### Choosing among crystals that contain selenium by Grüneisen parameter

This example searches among 14 crystals that contain selenium. The goal is a Grüneisen parameter of 1.426, within 0.060. Each run calculates one candidate with PBEsol in VASP 6.6.1. Each candidate's shear modulus is known from earlier calculations and is shown in the table.

\begin{tabular}{lrr}
\hline
candidate & structure & shear modulus (GPa) \\
\hline
Sr3CaSe4 & Pm-3m & 30.25 \\
MgZn2TeSe2 & P3m1 & 19.94 \\
NaYSe2 & R-3m & 26.63 \\
Mg5Se4S & Immm & 46.21 \\
KInSe2 & I4/mcm & 13.70 \\
NaLiSe & half-Heusler & 12.80 \\
SrCa3Se4 & Pm-3m & 32.83 \\
La4Se3S & Pm-3m & 37.58 \\
CdPbSe2 & R-3m & 24.70 \\
Na2In2Se3S & Cm & 26.29 \\
Zn3BeSe4 & P-43m & 33.26 \\
AlAgSe2 & I-42d & 18.28 \\
Pb3TeSe2 & P-3m1 & 29.01 \\
Cd2SeS & P-4m2 & 16.39 \\
\hline
\end{tabular}

Earlier results for crystals that contain selenium show that those with a higher shear modulus mostly have a larger Grüneisen parameter. We use this to choose the next candidate. We start with Na2In2Se3S. The result is 1.498. This is too high. So we pick a crystal with a lower shear modulus: CdPbSe2, with 24.70 GPa. It gives 2.131. The value for CdPbSe2 went away from the target. The shear modulus is clearly not the only factor. The search continues. We are too high. A crystal with a lower shear modulus should help. NaLiSe has 12.80 GPa and gives 1.417. This crystal is the one we were looking for.